## Search among crystals of space group Cmmm for a target maximum zone-centre phonon frequency without LO shift

This report tracks a search among 9 crystals of space group Cmmm for a maximum zone-centre phonon frequency without LO shift of 671.0 cm⁻¹ within 10.0 cm⁻¹, using revPBE in SIESTA 5.4.2, one candidate per run.

For guidance, the table gives the mean atomic mass of every candidate, already known.

| candidate | mean atomic mass (u) |
|---|---|
| TaWO4 | 71.46 |
| SnSiO4 | 35.13 |
| HfGeO4 | 52.52 |
| MgZnF4 | 27.61 |
| GeSnO4 | 42.56 |
| SiGeO4 | 27.45 |
| TiW | 115.85 |
| HfSiO4 | 45.10 |
| TaIrO4 | 72.86 |

Earlier results show that for crystals of space group Cmmm the mean atomic mass and the maximum zone-centre phonon frequency without LO shift mostly move in opposite directions: a higher mean atomic mass, a lower maximum zone-centre phonon frequency without LO shift. The choice follows this rule. The first calculation, for TiW, gives 234.4 cm⁻¹. The value falls short, so we choose a lower mean atomic mass. HfGeO4, with 52.52 u, gives 755.3 cm⁻¹. The last two results, joined by a straight line, point to a mean atomic mass near 62.77 u. Among those left, TaWO4 at 71.46 u is closest, and it gives 668.6 cm⁻¹. With the target, 671.0 cm⁻¹, met, this is the crystal sought. The search ends after three runs.